Calculations with PET-MAD-S 1.6 in UPET 0.3.1 were used to establish at which biaxial strain in the (111) plane the density of AlNi (CsCl type) comes to 5.77 g/cm³, with a tolerance of 0.02 g/cm³. Only the settings 0, +1.5, +3 and +4.5 % can be used for the runs.

An initial calculation at +1.5 % resulted in 5.91 g/cm³.

Because stretching a crystal usually lowers its density, a result that is too high indicates on which side the next setting lies. +3 % was therefore run, giving 5.76 g/cm³.

With this result inside the tolerance, the search was concluded after two runs.